Using PBE in Quantum ESPRESSO 7.5, I searched for the pressure at which the volume per atom of In2B2AsN3 (Cm) equals 12.0 Å³, within a tolerance of 0.1 Å³. The calculations can only be carried out at 0, 2.5, 5, 7.5 and 10 GPa, so the answer is limited to these settings.

The calculation at 0 GPa, the first of the series, gave 13.0 Å³.

It is known that pressure lowers the volume per atom. As the value was too high, the next run used 5 GPa, and the result was 12.5 Å³.

The last two runs, joined by a straight line, suggest about 10.0 GPa. At 10 GPa, the nearest setting available, the result was 12.1 Å³.

As this is within the tolerance, no further runs were needed. The search took three runs in total.